# Choosing among crystals of space group P-6 that contain germanium to match a set formation energy

We want to find, among 9 crystals of space group P-6 that contain germanium, one with a formation energy of -0.563 eV/atom, give or take 0.010 eV/atom. Candidates are calculated one after another with PBE in SIESTA 5.4.2. The following table lists the candidates together with their mean atomic mass, known beforehand.

| candidate | mean atomic mass (u) |
|---|---|
| Ti3Co3Si2Ge | 49.91 |
| Ni3Ir3Si2Ge | 97.95 |
| CaHgGeSe3 | 91.70 |
| CaCdGeSe3 | 77.01 |
| Ni3Pt3Si2Ge | 98.90 |
| Co3W3Si2Ge | 95.24 |
| Ni3Pd3Si2Ge | 69.35 |
| Si3Ge3N8 | 29.59 |
| Co3Pd3Si2Ge | 69.43 |

Among crystals of space group P-6 that contain germanium, a higher mean atomic mass has mostly gone with a higher formation energy in earlier results. We use this to choose the next candidate.

1. A first calculation, for Ti3Co3Si2Ge, yields a formation energy of -0.721 eV/atom.
2. This is below the target, so we move to a crystal with a higher mean atomic mass, namely Co3Pd3Si2Ge (69.43 u), which gives -0.387 eV/atom.
3. This is above the target, so we move to a crystal with a lower mean atomic mass, namely Ni3Pd3Si2Ge (69.35 u), which gives -0.559 eV/atom.

This crystal is the one sought, which ends the search after three runs.